### Which strain along [0001] under uniaxial stress gives Al2O3 (R3m) the wanted minimum direct gap

At which strain along [0001] under uniaxial stress does the minimum direct gap of Al2O3 (R3m) reach 6.28 eV, within 0.01 eV? We answer this with G0W0@PBE calculations in VASP 6.6.1. All structures had been relaxed beforehand with PBE. The choice of settings is limited to 0, +0.8, +1.6 and +2.4 %.

The search begins at 0 %, with a result of 6.36 eV. The first result, taken at an end of the range, was too high. This leaves only one direction open. Running with +1.6 % gives 6.31 eV. From the last two runs, a linear estimate gives roughly +2.56 %. The nearest setting is +2.4 %, with a result of 6.28 eV. The result lies within the tolerance, and the target of 6.28 eV is met after three runs.